The task is to identify which of 13 crystals that contain antimony has a longitudinal speed of sound within 0.050 km/s of 3.571 km/s, calculating the longitudinal speed of sound with PET-OMAD-S in UPET 0.3.1 for one candidate at a time. The table below lists the mean nearest-neighbour distance of every candidate, taken from earlier calculations.

| candidate | structure | mean nearest-neighbour distance (Å) |
|---|---|---|
| AlIn3Sb2As2 | C2 | 2.59 |
| BaLiSb | P6_3/mmc | 3.08 |
| Al2GaInSb3As | Pm | 2.59 |
| KLi2Sb | Heusler | 3.08 |
| Al4SbAs2P | I-42m | 2.43 |
| VGe2Sb | R3m | 2.57 |
| Al3InSb4 | R3m | 2.68 |
| Al2Ga2Sb3As | Pm | 2.56 |
| GaIn3SbN3 | Pm | 2.16 |
| Ga6SbAs2P3 | C2 | 2.41 |
| Sc2BiSbS4 | C2 | 2.57 |
| LuYNi2Sb2 | P-4m2 | 2.70 |
| InAlSb2 | P3m1 | 2.71 |

The search draws on a trend seen earlier for crystals that contain antimony: a larger mean nearest-neighbour distance mostly comes with a lower longitudinal speed of sound.

We start with Al4SbAs2P: 5.615 km/s.

The result exceeds the target. Moving to a larger mean nearest-neighbour distance, we take BaLiSb (3.08 Å), which gives 3.599 km/s.

This crystal fits the requirement within the tolerance, which completes the search after two runs.